Goal: find the pressure that brings the lattice parameter a of BaInP (I4_1md) to 4.723 Å within 0.009 Å, using optB86b-vdW calculations in VASP 6.6.1. My runs are limited to 0, 1.5, 3 and 4.5 GPa.

My first setting was 0 GPa, which gives 4.852 Å. The value so far is too high. Since pressure usually shortens the lattice parameters, I moved to 1.5 GPa, which gave 4.783 Å.

The straight line through the last two results meets the target at about 2.8 GPa. At 3 GPa, the closest setting, the result is 4.725 Å. This value is acceptable, and I stopped the search.